**The biaxial strain in the (100) plane at which Ba2ZrNbO6 (P4/mmm) attains a chosen volume per atom**

Here the question is at which biaxial strain in the (100) plane the volume per atom of Ba2ZrNbO6 (P4/mmm) comes to 13.72 Å³ (within 0.03 Å³). Calculations with PET-OMAD-S in UPET provide the answer. Runs are available at -2.4, -1.6, -0.8 and 0 % and at no other settings.

The first run, at 0 %, gives 14.11 Å³. The value so far is too high. Since stretching a crystal usually gives it more volume, the next run moved to -0.8 %, which gave 13.94 Å³. From a straight line through the last pair of results, the target should be reached near -1.84 %. The nearest setting available to us is -1.6 %, and it yields 13.78 Å³. The last step went the right way but not far enough, so we continued to -2.4 %. This gives 13.62 Å³. We could not find a setting within the tolerance of the target. The neighbouring settings -2.4 % and -1.6 % give results on either side of 13.72 Å³, and -1.6 % is the closer one at 13.78 Å³. A linear estimate between them reaches the target near -1.90 %.